### Search over strain along the line at right angles to a shortest lattice vector under uniaxial stress for a target band gap in W2TeSe3 (single layer)

Search log for W2TeSe3 (single layer): which strain along the line at right angles to a shortest lattice vector under uniaxial stress gives a band gap of 1.36 eV, with a tolerance of 0.01 eV? Each point is a PBEsol calculation in Quantum ESPRESSO. For the structures, a prior PBE relaxation was used. Available settings for the runs: 0, +0.75, +1.5 and +2.25 %, and no others.

At 0 %, the first calculation returns 1.39 eV.
With the starting run at the edge of the range and its value too high, all remaining candidates lie on one side. Result for +0.75 %: 1.36 eV.
This meets the tolerance. Search finished.